The aim is to find, among 13 crystals that contain gallium, a crystal whose band gap equals 0.92 eV to within 0.20 eV. Candidates are evaluated successively by HSE06 calculations with VASP. All calculations were performed on structures previously relaxed at the PBEsol level.

The table below lists the previously known mean atomic mass of each candidate.

\begin{tabular}{lrr}
\hline
candidate & structure & mean atomic mass (u) \\
\hline
GaCuS2 & P6\_3/mmc & 49.3 \\
ScGaN2O8 & P-4 & 22.6 \\
Ga5InAs5P & P3m1 & 72.4 \\
GaFeSb2O6 & R3 & 46.5 \\
AlGaIn4P6 & Cm & 61.8 \\
AlGaIn2As2P2 & Fmm2 & 67.3 \\
GaInN2 & Cm & 53.1 \\
Li2AlGaSe4 & Pc & 53.3 \\
Sr2TaGaO6 & I4/m & 52.2 \\
Ga3P2N & Imm2 & 47.5 \\
Na2GaH4ClO4 & P4/nmm & 18.3 \\
GaIn5N6 & P3m1 & 60.7 \\
Cs2GaAgF6 & Fm-3m & 55.7 \\
\hline
\end{tabular}

Earlier results for crystals that contain gallium show that those with a higher mean atomic mass mostly have a smaller band gap. This tendency guides the choice of candidates.

Calculation of the band gap of GaInN2, the first candidate, gives 1.74 eV. The result being too high, the search proceeds to GaIn5N6, whose mean atomic mass of 60.7 u is higher. It returns 0.89 eV. With this result, the desired crystal has been found after two runs in total.